Finding the pressure that gives Al2GaSbAs2 (I-4m2) a chosen lattice parameter c

Our question concerns Al2GaSbAs2 (I-4m2): which pressure yields a lattice parameter c of 17.57 Å within 0.02 Å? We proceed by running SevenNet-l3i5 calculations in SevenNet. Since calculations could be done at 0, 2, 4 and 6 GPa only, the question must be answered among these values.

The first run, at 0 GPa, gives 17.91 Å. At present the result is too high. We know that pressure usually shortens the lattice parameters, and this points towards 2 GPa. That setting gives 17.72 Å. A straight line through the last two runs reaches the target at about 3.6 GPa. The nearest available setting is 4 GPa, which gives 17.56 Å. Since this is within the tolerance of the target value, the search is complete after three runs.